# Which thickness of a hydrogen-capped film with (111) faces gives Si (diamond) the minimum direct gap we want

We want the thickness of a hydrogen-capped film with (111) faces at which Si (diamond) has a minimum direct gap of 2.330 eV, give or take 0.020 eV. I used rSCAN in VASP 6.6.1 to find it. Before these calculations, the structures were relaxed with r2SCAN. The runs are limited to 6.3, 9.4, 12.6 and 15.7 Å.

The first run, at 9.4 Å, gives 2.133 eV.

The value is below the target. With a single run the direction is unclear, so I tried 12.6 Å. That gives 2.045 eV.

The result moved away from the target. The next run, at 6.3 Å on the other side, gives 2.327 eV.

This one is within the tolerance. The search is finished.